### Finding the strain along [110] under uniaxial stress for a target mean nearest-neighbour distance in AlIn6As7 (I-4m2)

We look for the strain along [110] under uniaxial stress at which AlIn6As7 (I-4m2) has a mean nearest-neighbour distance of 2.6314 Å. A deviation of up to 0.0005 Å is accepted. The calculations use SevenNet-0 in SevenNet 0.13.0. We can run calculations at the following settings only: -4.5, -3, -1.5 and 0 %.

The search starts at -3 %. The result is 2.6338 Å.

The current value is too high. From physics, stretching a crystal usually moves its atoms apart. The search therefore moves to -4.5 %. This run gives 2.6314 Å.

This value is close enough to 2.6314 Å. The search ends after two runs.